# Density as a selection criterion for crystals of space group P4/nmm

Which of 8 crystals of space group P4/nmm has a density of 7.315 g/cm³, within 0.200 g/cm³? The density is calculated with SevenNet-l3i5 in SevenNet, one candidate at a time.

The mean atomic mass of each candidate is known beforehand. The values are:

<table>
<tr><th>candidate</th><th>mean atomic mass (u)</th></tr>
<tr><td>KMgAs</td><td>46.1</td></tr>
<tr><td>ZnPbPF</td><td>80.6</td></tr>
<tr><td>LaNiBN</td><td>55.6</td></tr>
<tr><td>MgHF</td><td>14.8</td></tr>
<tr><td>FeBrCl</td><td>57.1</td></tr>
<tr><td>LiAl2Cu2</td><td>37.6</td></tr>
<tr><td>Mn2Sb</td><td>77.2</td></tr>
<tr><td>NiRhAs</td><td>78.8</td></tr>
</table>

Among crystals of space group P4/nmm, earlier results show a common trend: the higher the mean atomic mass, the higher the density, in most cases. This trend directs the search.

For KMgAs, chosen first, the result is 2.753 g/cm³. This is too low, so a crystal with a higher mean atomic mass is taken next: ZnPbPF, with 80.6 u. It gives 7.370 g/cm³. This crystal is the one sought, and the search ends.